The task was to find which of 12 crystals that contain molybdenum had a formation energy of -1.97 eV/atom, within 0.08 eV/atom. The formation energy was calculated with r2SCAN+rVV10 in the unnamed code for one candidate at a time. The following table gives the mean nearest-neighbour distance of the candidates, which had been calculated earlier.

```
candidate          mean nearest-neighbour distance (Å)
ReMo3Te8 (Pmm2)                                   2.70
Pd6MoSi6 (P6/mmm)                                 2.48
InMoO4 (Cmmm)                                     1.97
WMoSe4 (P3m1)                                     2.54
MoPbO4 (I4_1/a)                                   1.91
HfMoTe2Se2 (P3m1)                                 2.67
Re2Mo2Te7Se (Pm)                                  2.68
PtMoS4 (C2/m)                                     2.41
NbMoTe4 (Cm)                                      2.74
Na2MoO4 (spinel)                                  1.94
Mo2S3O3 (Cmm2)                                    1.97
TiTaMo2O8 (Pmm2)                                  2.02
```

Earlier results showed a trend for crystals that contain molybdenum: those with a larger mean nearest-neighbour distance mostly had a higher formation energy. This guided which candidate was tried.

The first candidate was Re2Mo2Te7Se, with a calculated formation energy of -0.16 eV/atom. To bring the value down, a candidate with a smaller mean nearest-neighbour distance was needed. The choice was InMoO4, at 1.97 Å, and its result was -2.01 eV/atom. This crystal was therefore the one sought, found after two runs.